Target: uniaxial stress of 13.7 GPa for SiC (R3m), within 2.0 GPa. Setting to vary: strain along [11-20] under uniaxial stress. Calculations with r2SCAN in VASP 6.6.1. Settings are limited to -3, -1.5, +1.5 and +3 %. Other values cannot be run.

Run 1, at -1.5 %, gives -7.8 GPa. Value too low at this point. More stretching needs more tensile stress, so we try +3 % next. The run gives 13.8 GPa. Target met. +3 % gives 13.8 GPa. Total: two runs. Interpolated: 13.7 GPa exactly at about +2.98 %.